This search looks for the biaxial strain in the (110) plane that gives RbPb2I5 (I4/mcm) a density of 6.063 g/cm³. The tolerance is 0.010 g/cm³. Each run uses PBEsol in Quantum ESPRESSO 7.5. Settings are fixed in advance. They are 0, +0.75, +1.5 and +2.25 %, and runs are possible at these only.

The search starts at 0 %. The result is 6.214 g/cm³. So far the result is too high. Since stretching a crystal usually lowers its density, the search moves to +1.5 %. That run gives 6.068 g/cm³. The target is met. The search ends here, after two runs.